Reaching a target in-plane stress in AlRu (CsCl type) by adjusting the biaxial strain in the (001) plane

We seek the biaxial strain in the (001) plane at which AlRu (CsCl type) has an in-plane stress of −4.86 GPa, to within 0.90 GPa. The answer comes from revTPSS calculations run in VASP. The accessible settings are limited to -2.4, -1.2, +1.2 and +2.4 %.

The initial run is made at −2.4 % and gives −9.41 GPa.

The value so far is too low. It is known that more stretching needs more tensile stress. The next run therefore uses −1.2 %, which gives −4.50 GPa.

This result is within the tolerance. No further run is needed.